# LiF (CsCl type): finding the volume per atom that gives the wanted pressure

At what volume per atom does the pressure of LiF (CsCl type) reach -2.1 GPa, within 0.2 GPa? We answer this with r2SCAN calculations in the unnamed plane-wave code. Pick from 7.966, 8.205, 8.384 and 8.444 Å³. Those are the only settings we can run.

First run: at 8.444 Å³, we get -3.9 GPa. With the value too low, we look to what we know: a smaller volume means a higher pressure. This points to 8.205 Å³, which gives -2.1 GPa. That is within the tolerance, so the search stops here.